The mean nearest-neighbour distance of B2AsN (P-4m2) as a function of biaxial strain in the (110) plane

This section determines the biaxial strain in the (110) plane at which the mean nearest-neighbour distance of B2AsN (P-4m2) reaches 1.7869 Å, within 0.0008 Å. The answer is obtained from GFN1-xTB calculations in tblite 0.8.0. The available runs are restricted to the settings -1, -0.5, 0, +0.5 and +1 %.

The initial run is made at 0 % and gives 1.7892 Å.

The last value was too high. Because stretching a crystal usually moves its atoms apart, the search continued at -0.5 %, where the value is 1.7852 Å. No available setting reproduces the target of 1.7869 Å within the tolerance. It lies between the results for the neighbouring settings -0.5 % and 0 %, of which -0.5 % is closer, with 1.7852 Å. Linear interpolation between the two gives about -0.29 %.